We have 9 crystals of space group P2/m and want the one whose longitudinal speed of sound is 3.7 km/s, give or take 0.1 km/s. Each candidate is calculated separately with PET-MAD-S 1.6 in UPET 0.3.1. The mean nearest-neighbour distance of every candidate is available from previous calculations, listed below.

| candidate | mean nearest-neighbour distance (Å) |
|---|---|
| Y2ScInN4 | 2.342 |
| Hf4Si3Ge | 2.702 |
| YSc2InN4 | 2.289 |
| Ti4Si3Ge | 2.604 |
| Zr4Si3Ge | 2.737 |
| HfNbMo2N4 | 2.207 |
| AgAuPt2 | 2.790 |
| ZrHfTi2N4 | 2.182 |
| ReW3 | 2.723 |

Earlier results for crystals of space group P2/m show that those with a larger mean nearest-neighbour distance mostly have a lower longitudinal speed of sound. That is a useful guide when choosing the next candidate. For ReW3, the first one tried, the longitudinal speed of sound is 4.5 km/s. The result is above the target, so I moved to a crystal with a larger mean nearest-neighbour distance, namely AgAuPt2 (2.790 Å). That gives 3.6 km/s. So this crystal is the one, found after two runs.